This example shows how to search for the share of Ti replaced by Hf that brings the mean nearest-neighbour distance of La2Ti2O7 (Fd-3m) to 2.071 Å, within 0.003 Å. Each run is an r2SCAN calculation in VASP 6.6.1. Runs are possible at 0, 25, 50, 75 and 100 %, and at no other settings in between or beyond these.

At 100 %, the first run comes out at 2.149 Å. Our first run sat at one end of the range of settings, and the value it gave was too high. The only way forward is towards the other end, so we try 50 % next and obtain 2.090 Å. A straight line through the last two runs reaches the target at about 34 %. The nearest setting available is 25 %, which gives 2.072 Å. That falls within the tolerance, and the search is complete.